This section determines the thickness of a film with (110) faces at which the minimum direct gap of SrCaTe2 (P4/mmm) equals 2.396 eV to within 0.006 eV, using LAK calculations in VASP. All values refer to crystal structures that had been relaxed with r2SCAN in an earlier step. Calculations can be carried out only at 9.7, 12.9, 16.2 and 19.4 Å.

The first run, at 19.4 Å, gives 2.280 eV. The search began at an extreme of the available settings. The value obtained there was too low, which leaves only settings on one side. Of these, 12.9 Å is taken next and gives 2.351 eV. The change was in the right direction but insufficient, so the next run is made further on, at 9.7 Å. It yields 2.393 eV. With this result inside the tolerance, the search ends.

The following table collects all runs described above, in chronological order.

```
thickness (Å),minimum direct gap (eV)
19.4,2.280
12.9,2.351
9.7,2.393
```